# Choosing the biaxial strain in the (10-10) plane to tune the band gap of LiTaO3 (R3c)

At which biaxial strain in the (10-10) plane does the band gap of LiTaO3 (R3c) reach 4.381 eV, within 0.006 eV? Calculations with r2SCAN in the unnamed plane-wave code answer this. The possible settings are -1.6, -0.8, 0, +0.8 and +1.6 %, and no others.

Starting at 0 %, we obtain 4.356 eV.

The value is too low. With only one point, the direction is unclear, so we try -1.6 %, which gives 4.381 eV.

The result is within tolerance, which ends the search after two runs.